Identifying a crystal with a given electron affinity among films with (010) faces

For 16 films with (010) faces, the electron affinity is computed candidate by candidate with HSE06@PBE in GPAW until one reaches 4.263 eV within 0.100 eV. All structures had been relaxed with PBE prior to these calculations.

The band gap of the candidates, known from previous calculations, is listed below.

| candidate | crystal structure | film | band gap (eV) |
|---|---|---|---|
| Al4As3F3(010) | Cm | 4.0 Å | 3.1 |
| ZnCdHgTe3(010) | Imm2 | 6.9 Å | 1.8 |
| In2O3(010) | Pbcn | 8.4 Å | 1.5 |
| NaAlO2(010) | Pna2_1 | 3.5 Å | 4.2 |
| HfO2(010) | P2_1/c | 7.8 Å | 3.4 |
| AlGaSbAs(010) | Cm | 6.3 Å | 1.2 |
| SiGeN2O(010) | Cc | 8.5 Å | 3.6 |
| Al6SbAs4P(010) | Cm | 18.4 Å | 1.5 |
| BaAg2SnSe4(010) | I222 | 11.6 Å | 1.9 |
| Al3As2P(010) | Imm2 | 6.0 Å | 1.1 |
| MgBe3O4(010) | Cm | 4.3 Å | 5.2 |
| Zn3CdHg2Se6(010) | Cm | 12.7 Å | 1.6 |
| Al3AsP2(010) | Imm2 | 17.8 Å | 1.7 |
| Ga2InN3(010) | Imm2 | 15.0 Å | 1.7 |
| AlGa2As2P(010) | Imm2 | 8.0 Å | 1.8 |
| Si2Ge(010) | Imm2 | 5.9 Å, H-capped | 2.2 |

The selection is guided by earlier results for films with (010) faces: in these, the electron affinity mostly falls as the band gap rises.

Starting with Si2Ge(010), the electron affinity is 3.064 eV. The last value lies below the target. Moving to a smaller band gap, Al3As2P(010) (1.1 eV) is calculated, and 4.834 eV is obtained. This is above the target, so the next candidate has a larger band gap: Al3AsP2(010), with a band gap of 1.7 eV. It gives 4.234 eV. The crystal therefore matches the target of 4.263 eV within tolerance, after three runs.